Among 15 crystals that contain nitrogen, one with a Debye temperature of 595 K, within 10 K, is sought. Calculations use PBEsol in the unnamed plane-wave code, for one candidate at a time. The table below gives the volume per atom of every candidate. These values come from earlier calculations.

```
candidate   structure  volume per atom (Å³)
TiTa2NbN4        Pmm2                 10.37
Ti6NO2          P-31m                 11.85
Zr2HfTaN4       P-6m2                 11.30
TiVMo2N4         P3m1                  9.40
ZrHfN2         P4/nmm                 11.60
Al5GaAs3N3       P3m1                 15.87
Mg2Sc6N         Fm-3m                 20.58
TiMoCN           P4mm                  9.79
Ta3Nb2N5        P-6m2                 10.64
ScIn3N4            Pm                 15.13
Ga4InN5          R-3m                 10.02
ZrAlCN            R3m                 10.83
Zr2TaWN2         P4mm                 14.45
Ti3N           P6_322                 13.46
ZrMoN2           P312                 10.85
```

For crystals that contain nitrogen, a larger volume per atom mostly goes with a lower Debye temperature. The search uses this trend to pick candidates.

1. Zr2TaWN2 is calculated first. It gives 338 K.
2. The result is too low. We turn to a smaller volume per atom and choose TiMoCN (9.79 Å³). It yields 743 K.
3. A linear estimate from the last two results points to a volume per atom near 11.49 Å³. The closest remaining candidate is ZrHfN2 (11.60 Å³). Its result is 576 K.
4. From the last two results, a linear estimate gives a volume per atom of about 11.39 Å³. Among the remaining crystals, Zr2HfTaN4 is nearest, at 11.30 Å³. The calculation gives 583 K.
5. This is too low. So a crystal with a smaller volume per atom is next: ZrMoN2, with a volume per atom of 10.85 Å³. It gives 676 K.

The search aimed at 595 K. From the results and the guiding rule, the volume per atom of the wanted crystal should fall between 10.85 Å³ and 11.30 Å³. No untried candidate lies there. The value for Zr2HfTaN4, 583 K, came closest. The search therefore ended without a result.